The target is a lattice parameter a of 4.197 Å ± 0.010 Å for In4SbAsP2 (Pmm2). The required share of In replaced by Al is found from PET-MAD-S 1.6+D3(BJ) runs in UPET 0.3.1. The accessible settings are restricted to 0, 25, 50, 75 and 100 %.

The first run, at 0 %, gives 4.282 Å.

The first run, at an extreme setting, gave a value too high, so only settings on one side remain. 25 % is next and gives 4.200 Å. This meets the target of 4.197 Å within tolerance, ending the search after two runs.